**Finding a crystal with the wanted minimum direct gap among crystals of space group I-42d**

This page follows a search among 10 crystals of space group I-42d for a minimum direct gap of 2.20 eV, within 0.10 eV. Each candidate gets its own HSE06 calculation in VASP.

Earlier calculations give the mean nearest-neighbour distance for every candidate, as the following table shows.

| candidate | mean nearest-neighbour distance (Å) |
|---|---|
| SnS2 | 2.4009 |
| GaAuTe2 | 2.6688 |
| NaInSe2 | 2.6671 |
| CuBSe2 | 2.1597 |
| SiS2 | 2.1322 |
| CaSiAs2 | 2.4922 |
| AlAgTe2 | 2.6745 |
| AlCuTe2 | 2.6139 |
| MgGeSb2 | 2.6919 |
| SnO2 | 1.9335 |

Among crystals of space group I-42d, a larger mean nearest-neighbour distance mostly goes with a smaller minimum direct gap, according to earlier results. This guides which candidate we try.

1. First comes SnS2, with a result of 3.14 eV.
2. This is too high, so we move to a crystal with a larger mean nearest-neighbour distance: AlCuTe2, with 2.6139 Å. It gives 2.20 eV.

This crystal matches the target of 2.20 eV, and the search ends.